Adjusting pressure to reach a target volume per atom in TaBi2SbO10 (P4mm)

This entry records a search for the pressure at which TaBi2SbO10 (P4mm) has a volume per atom of 20.798 Å³, to within 0.070 Å³. All runs use PBEsol in VASP. Only the settings 0, 1.5, 3 and 4.5 GPa were available for the calculations.

The series began at 3 GPa, with a result of 19.798 Å³.

Since the value so far is too low and pressure lowers the volume per atom, the search continued with 0 GPa. This run gave 20.762 Å³.

The target is thus met within the tolerance, and the search concludes.